Tuning the density of ZnCdO2 (P3m1) by varying the biaxial strain in the (0001) plane

For ZnCdO2 (P3m1), a density of 6.20 g/cm³ is wanted, with a tolerance of 0.02 g/cm³. The biaxial strain in the (0001) plane is changed from run to run, and the density is calculated each time with PBEsol in Quantum ESPRESSO. Calculations can be run only at the following settings: -2.4, -1.2, 0, +1.2 and +2.4 %.

A value of 6.45 g/cm³ is found in the first run, which is made at -2.4 %.

A value that is too high has been obtained. As stretching a crystal usually lowers its density, the next run is made at 0 %. This run yields 6.28 g/cm³.

By a linear estimate through the last two points, about +1.1 % would be needed. The run is therefore made at +1.2 %, the nearest available setting, and gives 6.20 g/cm³.

The difference from the target, 6.20 g/cm³, is now within the tolerance, so the search can be ended.